The aim is to find the strain along [001] under uniaxial stress at which the band gap of LaYAl2O6 (I-42m) comes to 3.684 eV, within 0.008 eV. Calculations with PBEsol in VASP are used for this. Only the settings -1, -0.5, 0, +0.5 and +1 % are available for runs.

A first run is made at 0 %. It gives 3.605 eV. The result falls short of the target. To find which way to go, a further run is made at +0.5 %, which gives 3.564 eV.

The last two runs, joined by a straight line, point to about −0.96 %. At −1 %, the nearest setting available, the result is 3.683 eV. The result lies within the tolerance of the target value, so the search is complete after three runs.